Sought is the one among 10 films that contain iron whose surface energy equals 2.65 J/m² within 0.05 J/m². Each candidate is calculated in turn with PBEsol using VASP.

The table below lists the mean nearest-neighbour distance of each candidate, taken from earlier calculations.

```
candidate      crystal structure    film  mean nearest-neighbour distance (Å)
FeB4(001)                   Pnnm   4.5 Å                               1.7197
Fe2CoNi(110)                Pmmm   8.1 Å                               2.4350
Fe3Ni2(110)                 C2/m  11.3 Å                               2.3866
Fe3Sn(110)                 Fm-3m   6.3 Å                               2.5201
KFe2As2(101)              I4/mmm   3.6 Å                               2.5089
Fe3Ni2Pt(100)               C2/m   3.8 Å                               2.3812
Fe2Ni3Ru(110)             P4/mmm   7.1 Å                               2.4347
Mn2Fe3(100)                 C2/m   5.7 Å                               2.3454
TiVFe2(110)               P4/mmm   6.1 Å                               2.3998
MnFe2Ni3(001)               P2/m  12.2 Å                               2.4322
```

Among films that contain iron, a larger mean nearest-neighbour distance has mostly gone with a lower surface energy in earlier results, and the search uses this as a guide. A first calculation, for KFe2As2(101), yields a surface energy of 1.01 J/m². With the value below the target, Mn2Fe3(100) is tried next for its smaller mean nearest-neighbour distance of 2.3454 Å. The result is 3.36 J/m². According to a straight line through the last two results, the target corresponds to a mean nearest-neighbour distance near 2.3948 Å. TiVFe2(110), whose mean nearest-neighbour distance of 2.3998 Å is closest among those left, yields 2.66 J/m². That is close enough to 2.65 J/m², so the search stops after three runs.